We look for a crystal among 13 crystals of three elements with a net spin moment per atom of 1.890 μB. A deviation of up to 0.070 μB is accepted. Each candidate is calculated separately with the unnamed code at the r2SCAN level. Before these calculations, all structures had been relaxed with PBE.

Earlier calculations cover the density of states near the Fermi level of each candidate. The values are collected in this table.

| candidate | structure | DOS within 0.2 eV of the Fermi level (states/eV per atom) |
|---|---|---|
| CrCoSi2 | P2_1 | 0.476 |
| TiNbO4 | I-4m2 | 0.418 |
| MnNiP | P-62m | 0.587 |
| Fe3CoNi2 | Pmmm | 0.787 |
| MnAl2Cu | P4/mmm | 0.383 |
| GdScSi2 | Amm2 | 0.507 |
| NiCuF4 | Cmmm | 0.401 |
| Co3Ag3Sn2 | R-3m | 0.620 |
| Zr2TiS6 | Immm | 0.323 |
| FeNi4Pt2 | R-3m | 1.028 |
| Fe3CoB2 | Fmm2 | 0.532 |
| CoNiSn2 | Pmm2 | 0.358 |
| MnFe2Co | Imm2 | 0.700 |

Among crystals of three elements, a higher density of states near the Fermi level mostly goes with a larger net spin moment per atom. This comes from earlier results. It helps us pick the next candidate. For TiNbO4, the first candidate, we get 0.129 μB. The result is below the target. The next candidate should have a higher density of states near the Fermi level. We take Fe3CoNi2, whose density of states near the Fermi level is 0.787 states/eV per atom, and get 1.933 μB. The result is close enough to the target. So this crystal is the one we wanted.